Find the pressure that brings the c-axis phonon-limited resistivity at 300 K of MoSi2 (I4/mmm) to 10.51 μΩ cm within 0.10 μΩ cm. Calculations use r2SCAN in the unnamed plane-wave code. Restrict the search to 0, 3, 6, 9 and 12 GPa, since these are the only settings at which runs can be carried out.

The first run, at 0 GPa, gives 11.68 μΩ cm. The first run, at the outermost setting, gave a value that is too high. With that, the search can only move in one direction. Next comes 6 GPa, with a result of 10.47 μΩ cm. This is within the tolerance of the target, so the search ends here.